Among 13 crystals of space group Imm2, which one reaches a maximum zone-centre phonon frequency without LO shift of 362.8 cm⁻¹, within 20.0 cm⁻¹? Candidates are calculated one by one with PBEsol in VASP. Based on earlier calculations, the candidates have the following mean nearest-neighbour distance:

| candidate | mean nearest-neighbour distance (Å) |
|---|---|
| MgZn2O3 | 1.97 |
| GaIn4Sb5 | 2.75 |
| Al2Ga2InAs5 | 2.48 |
| GaIn2Sb2P | 2.63 |
| AlGa2AsP2 | 2.37 |
| Al5As4P | 2.42 |
| LaLuAl2O6 | 1.97 |
| AlIn2As3 | 2.52 |
| AlIn2N3 | 1.98 |
| AlIn2P3 | 2.42 |
| Al3As2P | 2.40 |
| SnPb2C3 | 2.21 |
| Ga3In2Sb5 | 2.68 |

The choice is guided by a trend seen in earlier results for crystals of space group Imm2: a larger mean nearest-neighbour distance mostly goes with a lower maximum zone-centre phonon frequency without LO shift. Starting with GaIn2Sb2P, the result is 286.8 cm⁻¹. The value falls short, so the choice falls on AlIn2As3, which has a smaller mean nearest-neighbour distance of 2.52 Å. It gives 339.2 cm⁻¹. The last two results, joined by a straight line, reach the target at a mean nearest-neighbour distance of about 2.47 Å. So next is Al2Ga2InAs5, with 2.48 Å, giving 373.9 cm⁻¹. It falls within the tolerance, so the crystal has been found.